The task is to find the biaxial strain in the (001) plane at which the band gap of SiGe3O8 (P2) reaches 2.566 eV, within 0.010 eV, using PBEsol calculations in GPAW. All calculations start from structures previously relaxed with r2SCAN. The available settings were limited to -1, -0.5, 0, +0.5 and +1 %.

At 0 %, the first run yields 2.639 eV. The result lies above the target. To find out which way to move, the next run is made at +0.5 %, which gives 2.564 eV. This is within the tolerance, and the search ends after two runs.